## Search for the pressure at which Al2GaInO6 (R3) reaches a given maximum zone-centre phonon frequency without LO shift

For Al2GaInO6 (R3), the pressure is varied until the maximum zone-centre phonon frequency without LO shift comes to 682.74 cm⁻¹ within 2.00 cm⁻¹. Runs use VASP with PBEsol. Each run must use one of the following settings: 0, 2.5, 5 and 7.5 GPa.

A first run at 7.5 GPa yields 718.01 cm⁻¹. Result of the first run, at the edge of the range: too high. The search therefore moves to the only side left and runs 5 GPa, obtaining 707.11 cm⁻¹. From a straight line through the last two results, the target lies near -0.6 GPa. At 0 GPa, the closest available setting, the result is 683.80 cm⁻¹. The target is met at 0 GPa, with 683.80 cm⁻¹.